**Search among crystals of space group I4/mmm for a target maximum zone-centre phonon frequency without LO shift**

Which of 14 crystals of space group I4/mmm has a maximum zone-centre phonon frequency without LO shift of 322 cm⁻¹, within 40 cm⁻¹? The maximum zone-centre phonon frequency without LO shift is calculated with LDA in Quantum ESPRESSO, one candidate at a time. Known values of the mean nearest-neighbour distance, from previous calculations, for all candidates:

```
candidate,mean nearest-neighbour distance (Å)
Zr2N2O,2.02
Li2SiN2,1.76
Fe2Ni,2.41
Ca4P2O,2.47
CsBrF,2.53
Ti2VC3,2.07
SrPd2As2,2.67
LiBrF,1.97
Li2GeN2,1.82
Cs2HgF4,2.40
TiGe3,2.67
TiH2,1.88
BaO2,1.85
NaBrF,2.26
```

For crystals of space group I4/mmm, earlier results link a larger mean nearest-neighbour distance to a lower maximum zone-centre phonon frequency without LO shift in most cases. Candidates are chosen with this in mind.

First, LiBrF is calculated. Result: 492 cm⁻¹. The result exceeds the target. Next comes Zr2N2O, whose mean nearest-neighbour distance is larger at 2.02 Å. Result: 774 cm⁻¹. With Zr2N2O, the value moved away from the target instead of toward it. The mean nearest-neighbour distance is only a rough guide. The search proceeds. Since the value is above the target, the search moves to a larger mean nearest-neighbour distance. Cs2HgF4, at 2.40 Å, yields 383 cm⁻¹. Fitting a straight line to the last two points places the target near a mean nearest-neighbour distance of 2.46 Å. Ca4P2O, with 2.47 Å, is nearest among those left and yields 485 cm⁻¹. Contrary to the rule of thumb, Ca4P2O lies further from the target. Factors other than the mean nearest-neighbour distance play a part. The search goes on. Since the value is above the target, the search moves to a larger mean nearest-neighbour distance. SrPd2As2, at 2.67 Å, yields 222 cm⁻¹. By a linear estimate, the target corresponds to a mean nearest-neighbour distance of about 2.59 Å. Among the remaining crystals, CsBrF at 2.53 Å is closest. It gives 298 cm⁻¹. This matches 322 cm⁻¹ within the tolerance. The search ends here.